At which biaxial strain in the (0001) plane does the band gap of Li8HfO6 (R-3) reach 5.05 eV, within 0.02 eV? We answer this with calculations using PBEsol in SIESTA. Runs are available at 0, +1.2, +2.4 and +3.6 % and at no other settings.

To begin, we try 0 %. The result is 5.41 eV. The value from the first run, made at the end of the range, is too high. The remaining settings all lie on one side, so +1.2 % comes next. It yields 5.35 eV. The last step went the right way but not far enough, so we go further, to +2.4 %. This gives 5.26 eV. Since the last step helped but fell short, the next run is at +3.6 %, further along. It gives 5.06 eV. That result is close enough to 5.05 eV, and we can stop.

Below is the full list of runs from the steps above, kept in the order in which they were made.

```
strain (%)  band gap (eV)
0                    5.41
1.2                  5.35
2.4                  5.26
3.6                  5.06
```